Which of 8 crystals of three elements has a formation energy of −0.919 eV/atom, within 0.100 eV/atom? The formation energy is calculated with r2SCAN in VASP 6.6.1, one candidate at a time.

The table below lists the mean nearest-neighbour distance for each candidate, taken from earlier calculations.

```
candidate            mean nearest-neighbour distance (Å)
Cd3SeO2 (P-3m1)                                     2.48
ZrTaSi2 (Pmc2_1)                                    2.54
SrTiO3 (P6_3/mmc)                                   2.09
ZrSi3O8 (Fmm2)                                      1.64
Zr3TiN4 (Imma)                                      2.21
CaPd2P2 (I4/mmm)                                    2.48
Zr5CdPb3 (P6_3/mcm)                                 2.97
Zr3GeSn2 (Cm)                                       2.82
```

For crystals of three elements, previous results indicate that the formation energy is mostly higher where the mean nearest-neighbour distance is larger. Candidates are chosen accordingly. Starting with Zr3TiN4, the result is −1.944 eV/atom. As the value is below the target, ZrTaSi2 is tried next, having a larger mean nearest-neighbour distance (2.54 Å). It yields −0.687 eV/atom. The value lies above the target. The next candidate has a smaller mean nearest-neighbour distance: Cd3SeO2, at 2.48 Å, which gives −0.916 eV/atom. The crystal therefore meets the requirement, and the search stops after three runs.